## Search over strain along [11-20] under uniaxial stress for the transverse strain of In2Se3 (P-3m1)

At which strain along [11-20] under uniaxial stress does the transverse strain of In2Se3 (P-3m1) reach -0.509 %, within 0.050 %? Calculations with rVV10 in VASP 6.6.1 answer this. Runs are available only at -1.6, -0.8, +0.8 and +1.6 %.

The search starts at -1.6 %, which gives 0.484 %. So far the value was too high. The next setting, -0.8 %, lies on the side indicated by the fact that a crystal that is stretched in one direction usually shrinks across it. Its result was 0.235 %. A straight line through the last two runs reaches the target at about +1.59 %. The nearest available setting, +1.6 %, gives -0.524 %. The value is close enough to the target, so no further run is needed. The search took three runs.